For HgTe (zinc blende), the question is which pressure gives a change in volume per atom of -10.58 %, within 0.40 %. Calculations with PBE+D3(BJ), run in CP2K 2026.2, are used to answer it. The data set covers the settings 2, 4, 6 and 8 GPa and no others.

The search starts at 2 GPa, and the value there is -4.30 %.

The search began at one boundary of the settings, where the value proved too high. Moving to the only side left, it tries 6 GPa and finds -10.50 %.

That result is close enough to the target of -10.58 %, and no further runs are needed.